Identifying a crystal with a prescribed change in volume per atom among indium-doped crystals

The aim is to identify which of 11 indium-doped crystals has a change in volume per atom of 3.82 %, to within 0.10 %. The change in volume per atom is calculated with PBEsol in VASP 6.6.1, one candidate at a time. The distance to the site's neighbours of each candidate is known from earlier calculations and is listed in the following table.

| candidate | crystal structure | defect | mean distance to neighbours (Å) |
|---|---|---|---|
| MgBi | WC type | In-doped, +1% biaxial strain in the (0001) plane, cell of 36 atoms | 3.06 |
| MgCdO2 | P-4m2 | In-doped, cell of 32 atoms | 2.09 |
| Al3GaO6 | R3 | In-doped, cell of 40 atoms | 2.13 |
| MgPb2Te2Se | P3m1 | In-doped, cell of 24 atoms | 3.12 |
| MgGePb2N4 | I-4 | In-doped, cell of 32 atoms | 2.16 |
| CdSi2SnO7 | C2 | In-doped, cell of 33 atoms | 2.03 |
| Si2Ge3Sn | Cm | In-doped, cell of 24 atoms | 2.56 |
| BaLaCuBO5 | P4bm | In-doped, cell of 36 atoms | 2.07 |
| ZrCuSi2 | P4/nmm | In-doped, cell of 32 atoms | 2.59 |
| ScVSi2S2 | P4mm | In-doped, cell of 24 atoms | 2.70 |
| Cd2HgS3 | P3m1 | In-doped, cell of 36 atoms | 2.50 |

In selecting candidates, use is made of the observation, based on earlier results for indium-doped crystals, that a larger distance to the site's neighbours is mostly associated with a smaller change in volume per atom.

1. Starting with In-doped Al3GaO6, the calculated change in volume per atom is 1.92 %.
2. To raise the result, a candidate with a smaller distance to the site's neighbours is selected, namely In-doped CdSi2SnO7 (2.03 Å). It yields 3.77 %.

This crystal is therefore the one that was sought, and the search ends after two runs.